The question was which of 11 crystals that contain lithium has a minimum optical phonon frequency of 65 cm⁻¹, to within 10 cm⁻¹. I calculated the minimum optical phonon frequency for one candidate at a time with PBE+D3 in SIESTA 5.4.2. The mean atomic mass of each candidate, which was already available, is shown in the table that follows.

| candidate | structure | mean atomic mass (u) |
|---|---|---|
| LiSbSe2 | P4/nmm | 71.7 |
| LiAgO | I4/mmm | 43.6 |
| LiAuO | I4/mmm | 73.3 |
| LiAgCl2 | R-3m | 46.4 |
| Li4PH | I4_1/a | 10.0 |
| Li2O | antifluorite | 10.0 |
| Li2Ag2TeSe | P4mm | 72.7 |
| LiBiO3 | R-3 | 52.8 |
| LiInO2 | I4_1/amd | 38.4 |
| LiZnN | half-Heusler | 28.8 |
| Li4AsH | I4_1/a | 17.3 |

For crystals that contain lithium, previous results suggest that where the mean atomic mass is higher, the minimum optical phonon frequency is mostly lower. I let that guide the search.

The search began with Li4PH, giving 97 cm⁻¹. With the result too high, I turned to Li4AsH, which has a higher mean atomic mass (17.3 u), and obtained 68 cm⁻¹. This crystal fits the target, so no further candidates needed checking.